**Finding the biaxial strain in the (10-10) plane that gives TaMo2N3 (P-3m1) the wanted volume per atom**

I ran PET-OMat-S in UPET to find the biaxial strain in the (10-10) plane at which TaMo2N3 (P-3m1) reaches a volume per atom of 10.316 Å³. The tolerance was 0.020 Å³. The runs are limited to -1.5, -0.75, 0, +0.75 and +1.5 %.

Starting at +0.75 %, I got 10.423 Å³. The current value is too high. The relevant fact here is that stretching a crystal usually gives it more volume. Following it, the next setting is -0.75 %. That run gives 10.243 Å³. The linear estimate from the last two runs is about -0.14 %. I used 0 %, the closest setting, and got 10.329 Å³. So the answer is 0 %, where the result is 10.329 Å³. The search took three runs.